Here the task is to tune the share of O replaced by H until the lattice parameter a of ZnO (rock salt) is 4.2933 Å, within 0.0010 Å. The runs are done with PBEsol in VASP 6.6.1. You can only run the calculation at the following settings: 0, 6.25, 12.5 and 25 %.

At 0 %, the first calculation gives 4.2741 Å.

With 12.5 %, the next run gives 4.2935 Å. This is the only direction left, because the first run used the last setting at one end of the range and its value was too low.

This is within the tolerance, so the search ends here.

For exactly 4.2933 Å, interpolating between the runs gives a setting of about 12.37 %.